# Screening crystals of two elements for a target Debye temperature

The aim is to find which of 12 crystals of two elements has a Debye temperature of 198.20 K, within 10.00 K. The Debye temperature is calculated with r2SCAN in GPAW, one candidate at a time. Each candidate's mean atomic mass is already available, as listed below.

```
candidate    structure  mean atomic mass (u)
NbAl              Cmmm                 59.94
PdAs2             Pa-3                 85.42
TiRu         CsCl type                 74.47
PdTe2             Pa-3                120.54
GaAs         NiAs type                 72.32
PbS          rock salt                119.63
TaB2            P6/mmm                 67.52
YPd3        Cu3Au type                102.04
CdS        zinc blende                 72.23
AlAg           WC type                 67.43
SiGe             P-6m2                 50.36
ZnO        zinc blende                 40.69
```

Among crystals of two elements, a higher mean atomic mass has mostly gone with a lower Debye temperature in earlier results. The search uses this as a guide. First, CdS is calculated: 217.00 K. The value is above the target. A candidate with a higher mean atomic mass, TiRu at 74.47 u, gives 505.28 K. The result for TiRu runs against the rule of thumb and away from the target, showing that more than the mean atomic mass counts. The search goes on. To lower the result, PdTe2 is chosen for its higher mean atomic mass of 120.54 u. It gives 191.93 K. This is within tolerance of the target, 198.20 K, so this crystal is the one sought. The search took three runs.